# Screening films that contain sulfur for a target electron affinity

Calculations with PBEsol in VASP are used to identify which of 10 films that contain sulfur has an electron affinity of 4.7 eV, within 0.1 eV. The candidates are treated one at a time.

Values of the band gap, known from earlier calculations, are tabulated below for all candidates.

| candidate | crystal structure | film | band gap (eV) |
|---|---|---|---|
| LiScS2(11-20) | P-6m2 | 4.3 Å | 1.99 |
| Hg2TeS(11-20) | R3m | 4.4 Å | 1.28 |
| ScBS3(100) | I-4m2 | 3.4 Å | 1.17 |
| CdHg4S5(11-20) | R3m | 8.3 Å | 0.87 |
| Zn7Al7P5S7N2(11-20) | – | 13 Å, N at the surface | 1.69 |
| ZnCd3Se2S2(11-20) | R3m | 8.2 Å | 1.63 |
| CdZnS2(110) | I-42d | 7.9 Å | 2.00 |
| BaAg2S2(11-20) | P-3m1 | 4.3 Å | 1.30 |
| MgBeHgS3(11-20) | P3m1 | 7.7 Å | 1.96 |
| Na3PS4(001) | I-43m | 13.8 Å | 2.40 |

For films that contain sulfur, earlier results indicate that the electron affinity is mostly smaller where the band gap is larger. The choice of the next candidate follows this.

Starting with MgBeHgS3(11-20), the calculation gives an electron affinity of 3.9 eV.

The result lies below the target. Moving to a smaller band gap, the next candidate is BaAg2S2(11-20), at 1.30 eV, and it gives 2.6 eV.

Against the rule of thumb, BaAg2S2(11-20) lies further from the target than the previous candidate. The band gap alone therefore does not determine the result, and the search proceeds. With the value too low, CdHg4S5(11-20) is chosen next for its smaller band gap of 0.87 eV. Its result is 4.7 eV.

The result matches the target of 4.7 eV, so this is the crystal that was looked for.